Search over biaxial strain in the (001) plane for Ba2SrTi3O9 (P4mm). Goal: band gap = 1.753 eV within 0.004 eV. Runs: PBEsol, SIESTA. Runs are available only at 0, +0.8, +1.6 and +2.4 %.

Start at +1.6 %. Result: 1.743 eV.

To see which way to go from a value that is too low, run at +0.8 %. It gives 1.765 eV. No setting meets the tolerance. +0.8 % and +1.6 % are neighbouring settings and the target of 1.753 eV lies between their results, but neither is close enough. Closest: +1.6 %, at 1.743 eV. Linear interpolation between the two reaches the target at about +1.24 %.